Which of 8 crystals of four elements reaches a maximum zone-centre phonon frequency without LO shift of 402.75 cm⁻¹, within 20.00 cm⁻¹? To answer this, I computed the maximum zone-centre phonon frequency without LO shift of one candidate at a time with PET-MAD-S 1.6 in UPET.

The following table gives the previously calculated volume per atom for each candidate.

```
candidate            volume per atom (Å³)
Al2InCuO4 (P-6m2)                  10.865
Zn2Cd3HgTe6 (P3m1)                 32.980
ZrHfCN (P4/mmm)                    12.346
BePb4Se4S (I4mm)                   27.777
GeSb2Te2Se2 (I-4m2)                29.582
Hg3TeSeS (P3m1)                    30.376
La2TiS2N2 (P-6m2)                  19.083
MgZn4Te3Se2 (I-4m2)                26.894
```

I chose candidates using a trend seen in earlier results for crystals of four elements: those with a larger volume per atom mostly have a lower maximum zone-centre phonon frequency without LO shift.

The search opened with GeSb2Te2Se2, which yielded 134.66 cm⁻¹.

The value falls short of the target. I therefore chose a candidate with a smaller volume per atom, namely La2TiS2N2 (19.083 Å³), and obtained 486.71 cm⁻¹.

The result lies above the target, which calls for a larger volume per atom. I took MgZn4Te3Se2, at 26.894 Å³, and its calculation gave 310.86 cm⁻¹.

The search did not yield a crystal with the target value of 402.75 cm⁻¹. From the trend in my results and the rule I followed, the volume per atom of such a crystal should lie between 19.083 Å³ and 26.894 Å³, but no candidate that I have not yet computed falls there. The closest was La2TiS2N2, with 486.71 cm⁻¹.